**Which of the crystals that contain selenium has the wanted band gap**

Which of these 13 crystals that contain selenium comes to a band gap of 0.46 eV, within 0.07 eV? Each is calculated in turn with r2SCAN using the unnamed code.

Known from earlier work, the formation energy of each candidate is shown below.

| candidate | structure | formation energy (eV/atom) |
|---|---|---|
| Cu2HgSiTeSeS2 | Cm | -0.353 |
| Sr5TeSe4 | I4/m | -2.296 |
| GaSe | P6_3/mmc | -0.334 |
| HgPb2SeS2 | P-3m1 | -0.462 |
| Cd5Se2S3 | Cm | -0.797 |
| Hg4TeSe3 | P-43m | -0.232 |
| Cu2Se | Cmcm | -0.080 |
| MgZnSe2 | R-3m | -0.975 |
| AlCuSeS | I2_12_12_1 | -0.865 |
| OsTeSe | Pmn2_1 | -0.178 |
| Cd5Te2Se3 | R3m | -0.666 |
| Be3CdSeS3 | R3m | -0.939 |
| Hg5Te4Se | R3m | -0.200 |

Among crystals that contain selenium, a higher formation energy has mostly gone with a smaller band gap in earlier results, and the search uses this.

First comes Hg5Te4Se, whose band gap is 0.00 eV.

Since the value falls short of the target, HgPb2SeS2 follows, with a lower formation energy of -0.462 eV/atom. It yields 0.45 eV.

The search ends with HgPb2SeS2: its value of 0.45 eV meets the target.